Among 8 crystals that contain calcium, one with a density of states near the Fermi level of 0.416 states/eV per atom, within 0.010 states/eV per atom, was sought. The density of states near the Fermi level was calculated for one candidate at a time with Elk at the WC level. Prior to these calculations, the structures were relaxed with PBEsol.

The following table lists the candidates together with their known mean atomic mass.

```json
[
  {"candidate": "SrCaHg2", "structure": "Heusler", "mean atomic mass (u)": 132.2},
  {"candidate": "CaGa2", "structure": "R-3m", "mean atomic mass (u)": 59.8},
  {"candidate": "CaCu5", "structure": "P6/mmm", "mean atomic mass (u)": 59.6},
  {"candidate": "CaGe2", "structure": "R-3m", "mean atomic mass (u)": 61.8},
  {"candidate": "CaNiCl3", "structure": "cubic perovskite", "mean atomic mass (u)": 41.0},
  {"candidate": "CaNiH3", "structure": "cubic perovskite", "mean atomic mass (u)": 20.4},
  {"candidate": "CaTl", "structure": "CsCl type", "mean atomic mass (u)": 122.2},
  {"candidate": "CaSi2", "structure": "R-3m", "mean atomic mass (u)": 32.1}
]
```

For crystals that contain calcium, it was found earlier that the density of states near the Fermi level is mostly higher where the mean atomic mass is higher. This trend is used in selecting candidates. The search was started with SrCaHg2. Its density of states near the Fermi level was found to be 0.603 states/eV per atom. The value exceeds the target. Accordingly, CaGa2, whose mean atomic mass is lower at 59.8 u, was calculated next and yielded 0.500 states/eV per atom. Since the last result was too high, a candidate with a lower mean atomic mass was taken. For CaSi2 (32.1 u), 0.247 states/eV per atom was obtained. Drawing a straight line through the previous two results pointed to a mean atomic mass of about 50.6 u. Among those left, CaCu5 (59.6 u) was closest. Its result was 0.409 states/eV per atom. The target of 0.416 states/eV per atom is thus met within the tolerance, and the search is concluded after four runs.